Finding the strain along [100] under uniaxial stress that gives NbAs2 (C2/m) a chosen mean nearest-neighbour distance

Which strain along [100] under uniaxial stress gives NbAs2 (C2/m) a mean nearest-neighbour distance of 2.6094 Å? The tolerance is 0.0007 Å. Runs with PET-OMat-S+D3(BJ) in UPET 0.3.1 settle this. Runs are available only at the following settings: -0.5, 0, +0.5 and +1 %.

The search starts at 0 %. The value there is 2.6042 Å. The result up to now is too low. The relevant fact is that stretching a crystal usually moves its atoms apart. This points toward +1 %. At +1 % the value is 2.6113 Å. Drawing a straight line through the last two results gives about +0.73 %. The closest setting available is +0.5 %. It yields 2.6076 Å. Between +0.5 % and +1 % there is no further setting. Their results enclose the target of 2.6094 Å. Each misses the tolerance. The best available result is 2.6076 Å, from +0.5 %. Interpolating linearly gives about +0.74 % for the target.